Aim of these runs: find the biaxial strain in the (010) plane at which the mean nearest-neighbour distance of VW2MoS8 (Pmm2) comes to 2.3739 Å within 0.0010 Å. Method: LDA, program: SIESTA. I can only run the calculations at -1.5, -0.75, 0, +0.75 and +1.5 %.

I start at 0 %, which gives 2.3659 Å.

Stretching a crystal usually moves its atoms apart. With the current value too low, that points me to +0.75 %, and the run there gives 2.3711 Å.

The linear estimate from the last two runs is about +1.15 %. Nearest setting available: +1.5 %. Result: 2.3762 Å.

Between +0.75 % and +1.5 % there is no further setting to try. Their results bracket 2.3739 Å, but neither falls within the tolerance. I note +1.5 % as the closest, with 2.3762 Å, and a linear estimate of about +1.16 % for where 2.3739 Å would be reached.